This search seeks the strain along [001] under uniaxial stress for which Ga3SbAs2 (Cm) has a volume per atom of 25.748 Å³, with a tolerance of 0.020 Å³. Each run is a PET-OMat-S calculation performed in UPET 0.3.1. Calculations are available only at the following settings: -1.6, -0.8, 0, +0.8 and +1.6 %.

The first run, at 0 %, gives 25.867 Å³.

So far the value is too high. It is known that stretching a crystal usually gives it more volume. The search therefore moves to -0.8 %, and the result is 25.750 Å³. This value satisfies the tolerance, and the search therefore ends.